## Selecting a crystal by formation energy among crystals that contain chromium

r2SCAN calculations in VASP 6.6.1 are run one candidate at a time to find which of 14 crystals that contain chromium has a formation energy of -1.2589 eV/atom, within 0.0800 eV/atom. The table lists the mean atomic mass of each candidate, which is already known.

| candidate | structure | mean atomic mass (u) |
|---|---|---|
| CrMoO6 | P4/mmm | 30.49 |
| Cr2Al | I4/mmm | 43.66 |
| Ti2Cr2C3 | C2/m | 33.68 |
| Nb2CrMo3 | R-3m | 87.61 |
| BaCrO3 | cubic perovskite | 47.46 |
| CrN | P6_3mc | 33.00 |
| Cr3NiBi4 | P-3m1 | 131.33 |
| Ti2VCrC4 | C2/m | 30.84 |
| CrHO2 | Pmn2_1 | 21.25 |
| KCrS2 | R-3m | 38.80 |
| CrAs | NiAs type | 63.46 |
| ZrCr2MoN4 | P3m1 | 43.40 |
| CrSeO6 | P4/mmm | 28.37 |
| CrMoP2 | P-3m1 | 52.47 |

Guiding the choice here is a trend from earlier results for crystals that contain chromium, in which a higher mean atomic mass mostly comes with a higher formation energy.

First, Cr3NiBi4 is calculated, giving 0.1038 eV/atom. Since the result is too high, Nb2CrMo3 is chosen for its lower mean atomic mass (87.61 u). It gives 0.1291 eV/atom. The result for Nb2CrMo3 moved away from the target, against the rule of thumb, so mean atomic mass is not all that counts. The search goes on. KCrS2 follows, as its mean atomic mass of 38.80 u is lower and the last result was too high. The result is -1.2537 eV/atom. This is within the tolerance of the target, so this crystal is the one sought.